# Finding a crystal with a given electron affinity among films that contain oxygen

We searched 11 films that contain oxygen for one with an electron affinity of 4.44 eV, within 0.10 eV, computing the electron affinity of each candidate in turn with HSE06@PBE in GPAW. Before the calculations, the structures were relaxed with a different method, r2SCAN. From earlier calculations, the candidates have the following values of band gap.

```
candidate     crystal structure    film  band gap (eV)
Zn2SnO4(010)               Pbam  14.6 Å          3.127
LuOF(0001)                 R-3m  18.6 Å          6.192
Y2Si2O7(010)             P2_1/c  10.8 Å          5.840
Ga2O3(100)                 C2/m  17.9 Å          3.942
Al4GeO8(001)               C2/m  15.2 Å          3.942
ZrSeO(100)               P4/nmm   5.5 Å          1.818
GeO2(100)                rutile   8.9 Å          4.037
BaTeO3(001)              P2_1/m   6.8 Å          4.991
MgSiO3(001)                C2/c   9.8 Å          4.971
ZrO2(001)                P2_1/c   5.2 Å          5.827
MgZn2O3(010)               Imm2   4.8 Å          3.561
```

For films that contain oxygen, earlier results show a smaller electron affinity mostly where the band gap is larger, so this trend guides the search.

A first calculation for Al4GeO8(001) yields an electron affinity of 3.95 eV. As this falls short of the target, we moved to MgZn2O3(010), a crystal with a smaller band gap (3.561 eV), which gives 3.71 eV. Against the rule of thumb, MgZn2O3(010) took the value further from the target, which shows that the band gap alone does not decide the outcome. The search went on. Since the result is too low, we chose Zn2SnO4(010), whose band gap is smaller at 3.127 eV, and obtained 4.47 eV. The result falls within the tolerance, so this is the crystal the search was looking for.